### Searching crystals that contain gallium for a target effective hole mass

I looked for a crystal among 9 crystals that contain gallium with an effective hole mass of 0.56 mₑ, give or take 0.03 mₑ. Each candidate was calculated in turn with PBEsol in VASP.

The table below gives the minimum direct gap of each candidate, taken from earlier calculations.

```
candidate           minimum direct gap (eV)
Sc2Al2GaN5 (R-3m)                      1.51
Al5GaSb4P2 (Cm)                        0.43
Al4GaAs5 (I-4)                         1.57
ScGaO3 (R32)                           3.89
GaInTe5 (I-4)                          0.77
LaYGa2O6 (I-42m)                       3.63
YAl2GaN4 (I4/mmm)                      1.70
GaCd2AgS4 (Pmn2_1)                     1.02
AlGa6As5P2 (R3m)                       0.75
```

Earlier results for crystals that contain gallium show that those with a larger minimum direct gap mostly have a larger effective hole mass. I used this to guide the choice. I began with AlGa6As5P2 and got 0.14 mₑ. That is too low, so next is a crystal with a larger minimum direct gap: Sc2Al2GaN5, with 1.51 eV. It gives 0.57 mₑ. This crystal fits the target within the tolerance, and I stopped the search after two runs.